## Results of the formation energy search over crystals of space group I-4m2

Among 15 crystals of space group I-4m2, I looked for one with a formation energy of -0.349 eV/atom, within 0.070 eV/atom, calculating one at a time with PBE in VASP. Each candidate's mean atomic mass was known in advance:

```
candidate    mean atomic mass (u)
AlNiAu                       94.2
Ta2V2Ni2C                    84.7
ScAgSO                       50.2
HfTiS4                       59.1
Mg5Se3S2                     42.3
BaCuIrAs2                   108.6
Ti4CS                        39.3
ScInGeTe4                   106.1
GeSb2Te2Se2                 104.2
YNbSi2O8                     30.5
In3SbN2                      82.4
Nb2V2Ni2C                    59.6
B8BiSb3As4                   60.0
Mg5TeSe2S2                   47.1
Nb2Cr2Ni2C                   59.9
```

For crystals of space group I-4m2, previous results suggest that the mean atomic mass and the formation energy mostly rise together. Candidates with a higher mean atomic mass should therefore have a higher formation energy, and I chose on that basis.

Starting with B8BiSb3As4, I got a formation energy of 0.307 eV/atom. Since the result was too high, I moved to a crystal with a lower mean atomic mass, Ti4CS (39.3 u), and got -0.663 eV/atom. A linear estimate from the last two results gives a mean atomic mass of about 46.0 u. The nearest candidate still left was Mg5TeSe2S2 (47.1 u), which gave -1.223 eV/atom. For Mg5TeSe2S2 the result went the opposite way from what the mean atomic mass suggested, so the mean atomic mass is not the only factor. With the result too low, Nb2Cr2Ni2C came next because of its higher mean atomic mass (59.9 u). It gave -0.085 eV/atom. A straight line through the last two results puts the target at a mean atomic mass of about 56.9 u. Of the candidates left, HfTiS4 comes nearest (59.1 u), and it gave -1.272 eV/atom. To bring the value up, I chose Nb2V2Ni2C, with a higher mean atomic mass of 59.6 u, and it gave -0.331 eV/atom. That matches the target of -0.349 eV/atom, so the search among the crystals ended here after six runs.